To find out which biaxial strain in the (001) plane gives Mn3SnC (Pm-3m) an in-plane stress of -5.45 GPa, within 0.90 GPa, we carry out a series of PBE calculations in GPAW. Calculations are available only at the following settings: -2, -1, +1 and +2 %.

At -2 %, the first run gives -10.23 GPa. The value so far is too low. Since more stretching needs more tensile stress, the next setting to try is +1 %, which gives 4.35 GPa. Following a straight line through the previous two results leads to about -1.0 %, so the next run is at -1 %. It gives -4.85 GPa. Since this agrees with -5.45 GPa within the tolerance, the search is complete after three runs.

The table below lists every run described above, in the order in which it was carried out.

```
strain (%)  in-plane stress (GPa)
-2                         -10.23
1                            4.35
-1                          -4.85
```